Selection of a crystal by transverse speed of sound from crystals that contain ruthenium

The aim is to find, among 12 crystals that contain ruthenium, one with a transverse speed of sound of 0.99 km/s, within 0.04 km/s. Candidates are calculated one after the other with SevenNet-l3i5 in SevenNet. From earlier calculations, the mean nearest-neighbour distance is known for each candidate. The values are:

<table>
<tr><th>candidate</th><th>mean nearest-neighbour distance (Å)</th></tr>
<tr><td>GaRu3 (P6_3/mmc)</td><td>2.6599</td></tr>
<tr><td>Ru4SiGe3 (R3)</td><td>2.4303</td></tr>
<tr><td>CoRu5Sn6 (C2/m)</td><td>2.6695</td></tr>
<tr><td>CoRu3Mo2 (Cm)</td><td>2.6053</td></tr>
<tr><td>CoNiRu2 (Cm)</td><td>2.5092</td></tr>
<tr><td>Sr2RuPbO6 (P4/mmm)</td><td>2.1850</td></tr>
<tr><td>HfRuSi2 (Pmma)</td><td>2.5420</td></tr>
<tr><td>RbLaRu2O6 (P4/mmm)</td><td>2.1497</td></tr>
<tr><td>Ni7PdPtRu3 (Pmmm)</td><td>2.5385</td></tr>
<tr><td>Al3NiIrRu (P4mm)</td><td>2.5592</td></tr>
<tr><td>BaLaRu2O6 (Fm-3m)</td><td>2.1819</td></tr>
<tr><td>HfTiRu2N2 (Pm)</td><td>2.0803</td></tr>
</table>

The choice of the next candidate follows a trend from earlier results for crystals that contain ruthenium: where the mean nearest-neighbour distance is larger, the transverse speed of sound is mostly lower.

Run 1: CoNiRu2, with a transverse speed of sound of 2.51 km/s. Above target, so the next candidate is GaRu3, with a larger mean nearest-neighbour distance of 2.6599 Å. It gives 0.99 km/s. This matches 0.99 km/s within the tolerance. The search ends here.